# Target density of states near the Fermi level in crystals that contain strontium

Goal: a density of states near the Fermi level of 0.52 states/eV per atom, within 0.03 states/eV per atom, among 10 crystals that contain strontium. Method SCAN, program VASP, one crystal per run.

Candidates with their volume per atom, as calculated before:

| candidate | structure | volume per atom (Å³) |
|---|---|---|
| SrHg | CsCl type | 30.5 |
| K3Sr | Cu3Au type | 69.7 |
| SrGa2Au3 | P6/mmm | 20.0 |
| SrAuO2 | P4/mmm | 15.0 |
| SrMg2ZnIn | I4mm | 25.6 |
| BaSrHfNbO6 | F-43m | 13.7 |
| SrFe2As2 | I4/mmm | 17.7 |
| SrTl | CsCl type | 32.7 |
| Sr3ZnO | Pm-3m | 27.3 |
| BaSrTiNbO6 | F-43m | 13.0 |

For crystals that contain strontium, earlier results give a trend: where the volume per atom is larger, the density of states near the Fermi level is mostly higher. The choice of candidates follows this.

SrHg first. Result 0.63 states/eV per atom. Above target. The next candidate, SrMg2ZnIn, has a smaller volume per atom of 25.6 Å³ and returns 0.59 states/eV per atom. Linear estimate: volume per atom about 17.0 Å³. Closest remaining candidate SrFe2As2 (17.7 Å³): 0.55 states/eV per atom. This is the crystal sought. Search closed.